**Finding the biaxial strain in the (0001) plane that gives LiRhO2 (R-3m) a chosen band gap**

For LiRhO2 (R-3m), the question is at which biaxial strain in the (0001) plane the band gap reaches 2.205 eV, within 0.004 eV. Calculations with MS2 in VASP 6.6.1 answer it one run at a time. These calculations start from structures that had already been relaxed, using PBEsol rather than the method applied here. The calculations can only be carried out at a fixed set of settings, namely -3, -2, -1 and 0 %.

We begin at 0 %, which gives 2.169 eV. The first run already used a setting at one end of the available range, and its result came out too low. That leaves only settings on one side to try, so the next run uses −2 %. It gives 2.253 eV.

A straight line through the last two runs reaches the target at about −0.9 %. The nearest available setting is −1 %, which gives 2.208 eV. The value now falls within the accepted range around the target, so the search is complete after three runs.